The target is a maximum zone-centre phonon frequency without LO shift of 523 cm⁻¹, with a tolerance of 10 cm⁻¹, and the candidates are 8 crystals with the wurtzite structure. Their maximum zone-centre phonon frequency without LO shift is calculated one by one with SevenNet-l3i5+D3(BJ) in SevenNet 0.13.0. The following table gives the mean atomic mass of each candidate, which is known beforehand.

<table>
<tr><th>candidate</th><th>mean atomic mass (u)</th></tr>
<tr><td>CdS</td><td>72.2</td></tr>
<tr><td>GaAs</td><td>72.3</td></tr>
<tr><td>CdTe</td><td>120.0</td></tr>
<tr><td>GaP</td><td>50.3</td></tr>
<tr><td>GaSb</td><td>95.7</td></tr>
<tr><td>ZnO</td><td>40.7</td></tr>
<tr><td>AlAs</td><td>51.0</td></tr>
<tr><td>InN</td><td>64.4</td></tr>
</table>

Earlier results suggest a useful rule for crystals with the wurtzite structure: where the mean atomic mass is higher, the maximum zone-centre phonon frequency without LO shift is mostly lower. The search followed this rule in choosing candidates. For AlAs, the first candidate, the maximum zone-centre phonon frequency without LO shift is 363 cm⁻¹. Since the result lies below the target, the next candidate should have a lower mean atomic mass. This is ZnO, with 40.7 u, and its calculation gives 527 cm⁻¹. This crystal is therefore the one that was sought, found after two runs.